A search was made for the pressure that brought the mean nearest-neighbour distance of Hf3NbC4 (Pm-3m) to 2.2893 Å, within 0.0020 Å, using calculations with PBE in VASP. The calculations were restricted to 0, 4, 8 and 16 GPa, and no other settings were available.

The first run, at 0 GPa, gave 2.3007 Å. The current value was too high, and because pressure usually brings the atoms closer together, the search turned to the side this implied. At 8 GPa the result was 2.2783 Å. A straight line through the last two results reached the target at about 4.1 GPa. The nearest available setting was 4 GPa, which gave 2.2891 Å. As this was within the tolerance, the search stopped at that point.